# Screening of crystals of space group F-43m that contain silver for mean nearest-neighbour distance

Among 10 crystals of space group F-43m that contain silver, a crystal with a mean nearest-neighbour distance of 2.7210 Å within 0.0070 Å is sought. The mean nearest-neighbour distance is obtained for one candidate after another from r2SCAN calculations in the unnamed code.

Each candidate is listed below together with its known mean atomic mass.

| candidate | mean atomic mass (u) |
|---|---|
| TaAgPtRu | 146.2 |
| GaAgPtRu | 118.4 |
| InCuAgPd | 98.2 |
| In2NiAg | 99.1 |
| TiAgPtRu | 113.0 |
| InAgAu2 | 154.2 |
| Cu4AgSn | 80.1 |
| InCu2Ag | 87.4 |
| AlNiAg2 | 75.4 |
| AgAu2Pd | 152.1 |

The selection relies on a trend seen in earlier results for crystals of space group F-43m that contain silver: those with a higher mean atomic mass mostly have a larger mean nearest-neighbour distance.

1. The first candidate is In2NiAg, whose mean nearest-neighbour distance comes out as 2.8564 Å.
2. To lower the result, the next crystal has a lower mean atomic mass: Cu4AgSn, at 80.1 u. Its calculation gives 2.6050 Å.
3. A straight line through the last two results puts the target at a mean atomic mass of about 88.9 u. Of the remaining candidates, InCu2Ag comes nearest (87.4 u), and it gives 2.7172 Å.

This crystal matches the target of 2.7210 Å within the tolerance. The search ends after three runs.